Which strain along [001] under uniaxial stress gives Cd4SiSnO8 (I-4) a uniaxial stress of 0.53 GPa, allowing 0.06 GPa? The answer comes from calculations with PET-MAD-S 1.6, run in UPET. Runs can only be done at -1.5, -0.75, +0.75 and +1.5 %. Nothing in between is available.

We start at -1.5 % and obtain -0.67 GPa.

The value so far is too low. Since more stretching needs more tensile stress, the next run moves to -0.75 %, which gives -0.36 GPa.

From a linear estimate through the last two points, the target lies near +1.40 %. The closest available setting, +1.5 %, yields 0.54 GPa.

That is close enough to the target of 0.53 GPa, so the search stops here after three runs.